**Search among films with (11-20) faces for a target ionisation energy**

To identify a crystal with an ionisation energy of 5.574 eV (tolerance 0.100 eV) among 10 films with (11-20) faces, candidates were calculated sequentially with PBEsol+D3(BJ) in SIESTA. Structures were taken from a prior relaxation with PBEsol. Values of band gap for each candidate, from earlier calculations, are listed below.

| candidate | crystal structure | film | band gap (eV) |
|---|---|---|---|
| K4ZnAs2(11-20) | R-3m | 14.2 Å | 0.44 |
| Ga2AsP(11-20) | R3m | 5.9 Å | 0.23 |
| In5As2P3(11-20) | R3m | 6.3 Å | 0.50 |
| ZnSiCS(11-20) | R3m | 8.2 Å | 0.71 |
| Al2GaIn2As5(11-20) | R3m | 8.3 Å | 1.13 |
| ZnCdTe2(11-20) | R3m | 8.8 Å | 1.84 |
| MgZnCd3Te5(11-20) | R3m | 9.0 Å | 1.87 |
| AlIn4As5(11-20) | R3m | 8.5 Å | 1.14 |
| KSr2AsI2(11-20) | P-6m2 | 6.7 Å | 0.31 |
| Zn4HgS5(11-20) | R3m | 5.8 Å | 2.30 |

For films with (11-20) faces, earlier results indicate that a larger band gap mostly goes with a higher ionisation energy. The next candidate is chosen on this basis.

For K4ZnAs2(11-20), the first candidate, the calculated ionisation energy is 2.322 eV.

Below target. Next is MgZnCd3Te5(11-20), with a larger band gap (1.87 eV). Result: 5.361 eV.

The result falls short of the target. The next candidate has a larger band gap: Zn4HgS5(11-20) (2.30 eV), which gives 5.968 eV.

The search ends without a match. Based on the results so far and the selection rule, the wanted crystal should have a band gap between 1.87 eV and 2.30 eV, but none of the remaining candidates falls in that range. The closest result was that of MgZnCd3Te5(11-20), at 5.361 eV.